The task is to find the biaxial strain in the (0001) plane that brings the volume per atom of Ti3Nb3Al2C4 (P-3m1) to 13.205 Å³ within 0.030 Å³. To this end, calculations were performed with PET-OMAD-S in UPET. The runs are restricted to -1, 0, +1 and +2 %, and no other settings are available.

The initial run was made at 0 % and produced 12.845 Å³.

The value obtained so far is too low. Since stretching a crystal usually gives it more volume, the next run was made at +1 %, which gives 13.017 Å³.

On a straight-line estimate through the last two results, the target lies at about +2.1 %. The next run was therefore made at +2 %, the nearest possible setting, and gave 13.185 Å³.

The search is therefore complete, having required three runs in total.